At what biaxial strain in the (001) plane does the in-plane stress of FeCoNiPt (Pmmm) come to -2.4 GPa, within 0.5 GPa? This is answered by calculations with PBE, carried out in VASP. Within this data set, results can only be looked up at -1.6, -0.8, +0.8 and +1.6 %.

The first setting tried is +0.8 %, and the result is 2.5 GPa. We know that more stretching needs more tensile stress. With the value so far too high, the next run is placed at -0.8 %. It gives -2.6 GPa. This is within the tolerance, and the search ends after two runs.